We search for the uniaxial strain along x that brings the energy above the undeformed crystal of ZnF2 (rutile) to 3.5 meV/atom within 0.2 meV/atom, using PBE in the unnamed plane-wave code. The setup permits calculations at +0.6, +1.2, +1.8 and +3 % and at no other settings.

The search begins at +1.8 %, which gives 1.4 meV/atom. The current result is too low, and the energy rises as the crystal is deformed further. The search therefore tries +3 % next and obtains 3.6 meV/atom. The result lies within the tolerance, which ends the search after two runs.